Strain along [001] under uniaxial stress required for a target effective hole mass in TaVMoO8 (Cm)

This record addresses the following question: at which strain along [001] under uniaxial stress does the effective hole mass of TaVMoO8 (Cm) reach 2.28 mₑ, within 0.01 mₑ? The answer is determined by calculations with r2SCAN in the unnamed code. Calculations are available only at the following settings: -2, -1, 0, +1 and +2 %.

At 0 %, the initial calculation yields 2.32 mₑ. This is above the target. Since one run does not show which direction to take, a second run is made at +2 %, giving 2.45 mₑ. A linear estimate from the last two results places the target near -0.6 %. The closest setting, -1 %, gives 2.28 mₑ. With this result the target of 2.28 mₑ is met within the tolerance, and the search ends.

The runs described above are listed in the table below in the order in which they were carried out.

| strain (%) | hole mass (mₑ) |
|---|---|
| 0 | 2.32 |
| 2 | 2.45 |
| -1 | 2.28 |